The question addressed by these PBE calculations in CP2K is at which pressure the lattice parameter a of ScVSbP (P6_3mc) equals 3.59 Å, within a tolerance of 0.01 Å. Only the settings 0, 5, 10, 15 and 20 GPa were available for the runs.

The first run, at 20 GPa, gives 3.46 Å. At this point the result is too low. It is known that pressure usually shortens the lattice parameters. This points the search toward 15 GPa, where the value is 3.50 Å.

A straight line through the last two runs reaches the target at about 3.8 GPa. The nearest available setting is 5 GPa, which gives 3.59 Å. The value of 3.59 Å at 5 GPa satisfies the target of 3.59 Å, and the search is complete after three runs.